Candidates are 15 crystals of space group R-3m. Want maximum zone-centre phonon frequency without LO shift at 274 cm⁻¹, within 20 cm⁻¹. r2SCAN+D3(BJ) in the unnamed plane-wave code, one at a time.

Below is the volume per atom for every candidate, taken from earlier calculations.

```json
[
  {"candidate": "In2Te3", "volume per atom (Å³)": 30.850},
  {"candidate": "MgSc2Se4", "volume per atom (Å³)": 27.235},
  {"candidate": "ZrO2", "volume per atom (Å³)": 13.537},
  {"candidate": "ScAuO2", "volume per atom (Å³)": 13.641},
  {"candidate": "ZrSe2", "volume per atom (Å³)": 25.778},
  {"candidate": "SnS2", "volume per atom (Å³)": 23.022},
  {"candidate": "ScInN2", "volume per atom (Å³)": 11.863},
  {"candidate": "CdCl2", "volume per atom (Å³)": 24.832},
  {"candidate": "ZrTe2", "volume per atom (Å³)": 31.224},
  {"candidate": "CuScO2", "volume per atom (Å³)": 12.569},
  {"candidate": "MgGa2Se4", "volume per atom (Å³)": 23.948},
  {"candidate": "Cs2O", "volume per atom (Å³)": 32.713},
  {"candidate": "Bi2Sb2S3", "volume per atom (Å³)": 27.627},
  {"candidate": "BaTiF6", "volume per atom (Å³)": 14.134},
  {"candidate": "CdCN2", "volume per atom (Å³)": 13.058}
]
```

Earlier results on crystals of space group R-3m: as the volume per atom rises, the maximum zone-centre phonon frequency without LO shift mostly falls. A larger volume per atom usually means a lower maximum zone-centre phonon frequency without LO shift. This guides which candidate to try.

First candidate: CdCN2. Maximum zone-centre phonon frequency without LO shift: 2052 cm⁻¹. The value is too high. With a larger volume per atom of 32.713 Å³, Cs2O is next and gives 282 cm⁻¹. So this crystal meets the target of 274 cm⁻¹. Search finished after two runs.